Target for CuAg2Sn (P2_1/m): a volume per atom of 17.78 Å³, within 0.01 Å³. I change the biaxial strain in the (001) plane and calculate each setting with PBE in VASP 6.6.1. Runs are possible at -2.4, -1.2, 0, +1.2 and +2.4 % and at no other setting.

I started at 0 % and got 17.90 Å³. The current value is too high, and stretching a crystal usually gives it more volume. That points me to -1.2 %, which came out at 17.83 Å³. Drawing a straight line through the last two points puts the target near -2.1 %. At -2.4 %, the nearest available, the result is 17.78 Å³. Good enough: the result is within tolerance, and I made three runs in total.